Which of the crystals that contain lithium has the wanted density

The task is to find which of 8 crystals that contain lithium has a density of 1.30 g/cm³, within 0.07 g/cm³. The density is calculated for one candidate at a time, with r2SCAN+D4 in the unnamed plane-wave code. What we know beforehand is the mean atomic mass of every candidate, listed here:

```
candidate,structure,mean atomic mass (u)
Li2S,antifluorite,15
LiGaS2,I-42d,35
LiAlS2,P6_3/mmc,25
Li3InO2,Cmme,28
LiH3CS3,Pna2_1,15
Na3LiH4,Pm-3m,10
Li4PH,I4_1/a,10
NaLi3H4,Pm-3m,6
```

Within crystals that contain lithium, those with a higher mean atomic mass have in earlier results mostly shown a higher density, so the mean atomic mass serves as a guide when choosing among the candidates. Li3InO2 is calculated first, and its density is 3.34 g/cm³. That is too high, so the next candidate should have a lower mean atomic mass: NaLi3H4, with 6 u, which gives 1.03 g/cm³. That is too low, so the next candidate should have a higher mean atomic mass: Na3LiH4, with 10 u, which gives 1.33 g/cm³. This is the crystal we were looking for, so the search ends here after three runs.